Goal: an effective electron mass of 0.77 mₑ (tolerance 0.02 mₑ) among 11 crystals that contain gallium. Method: PBE in VASP 6.6.1, one candidate per run. Earlier calculations provide the band gap for all candidates. I list them here.

```json
[
  {"candidate": "GaAl3N4 (P3m1)", "band gap (eV)": 3.2},
  {"candidate": "ZnAl3GaCdO8 (P-1)", "band gap (eV)": 1.9},
  {"candidate": "Ga7As3P4 (R3m)", "band gap (eV)": 0.8},
  {"candidate": "Al2GaInCu4O8 (P2/m)", "band gap (eV)": 1.1},
  {"candidate": "GaInSnO5 (P2/m)", "band gap (eV)": 1.2},
  {"candidate": "ScGaIn2O6 (R-3)", "band gap (eV)": 2.1},
  {"candidate": "GaN (zinc blende)", "band gap (eV)": 1.5},
  {"candidate": "Ga4InN5 (Imm2)", "band gap (eV)": 0.8},
  {"candidate": "Ga2P3H3O9 (P6_3/m)", "band gap (eV)": 5.1},
  {"candidate": "ScAlGa6O12 (P1)", "band gap (eV)": 2.5},
  {"candidate": "Al4GaIn2As6P (Cm)", "band gap (eV)": 0.9}
]
```

I guide the choice by a trend seen in earlier results for crystals that contain gallium: those with a larger band gap mostly have a larger effective electron mass.

My first calculation was for Ga4InN5. It gave 0.10 mₑ. To bring the value up, I picked GaAl3N4, with a larger band gap (3.2 eV), and got 0.27 mₑ. The result is below the target. Next came Ga2P3H3O9, with a larger band gap of 5.1 eV, which gave 0.78 mₑ. This crystal is the one I was looking for.